At which biaxial strain in the (0001) plane does the volume per atom of Ta3Nb2VN6 (P3) come to 11.54 Å³, to within 0.03 Å³? This question is addressed through r2SCAN calculations carried out in VASP. The runs are restricted to -1.2, 0, +1.2 and +2.4 %, and no other settings are available.

The initial run was made at -1.2 % and produced 10.89 Å³. It is established that stretching a crystal usually gives it more volume. Given that the value so far is too low, the next setting to examine is 0 %, and its result is 11.09 Å³.

A straight line through the last two runs reaches the target at about +2.7 %. The nearest available setting is +2.4 %, which gave 11.52 Å³. The search is therefore complete, having required three runs in total.